Determination of the shear strain between [110] and [001] that yields a prescribed minimum direct gap in CdHgS2 (P-4m2)

A sequence of runs with HSE06@PBE in GPAW is carried out to identify the shear strain between [110] and [001] at which the minimum direct gap of CdHgS2 (P-4m2) equals 1.076 eV within 0.010 eV. The crystal structures had previously been relaxed with PBEsol. The settings considered here are restricted to 0, +2.25, +4.5 and +6.75 %.

Starting at +4.5 %, the calculation gives 1.103 eV. This value is too high, and a single run does not show in which direction to proceed, so a second run is made at 0 %. It gives 1.187 eV.

A linear estimate from the last two runs places the target near +5.9 %. The closest setting available is +6.75 %, and it yields 1.044 eV. No setting was found that meets the target. The results for +4.5 % and +6.75 %, which are adjacent, enclose 1.076 eV, yet both lie outside the tolerance. The nearest value, 1.103 eV, is obtained with +4.5 %, and a straight line between the two results reaches the target at roughly +5.5 %.